Among 9 crystals of space group P-3m1, we are looking for one whose volume per atom is 14.251 Å³, to within 0.400 Å³. Each candidate is calculated in turn with CHGNet 0.3.0+D3(BJ) in the chgnet package. The following table gives the known mean atomic mass for every candidate.

```
candidate,mean atomic mass (u)
MoSeS,68.99
SrMg2N2,32.85
HfSn3S8,65.92
WMoS4,68.01
Rb2SnF6,44.85
HfSn3Te8,129.62
HfSn3Se8,97.20
WSeS,98.29
Ca2NiPtO6,42.99
```

We can use what earlier results tell us about crystals of space group P-3m1. In these, the ones with a higher mean atomic mass mostly also have a larger volume per atom, and this steers the search. The first candidate is MoSeS, and its volume per atom comes out at 18.569 Å³. Too high. The next candidate should have a lower mean atomic mass, so we pick Rb2SnF6, with 44.85 u, and get 17.583 Å³. The value lies above the target, so we turn to SrMg2N2, whose mean atomic mass of 32.85 u is lower. It comes out at 14.055 Å³. This crystal matches the target of 14.251 Å³, so the search ends after three runs.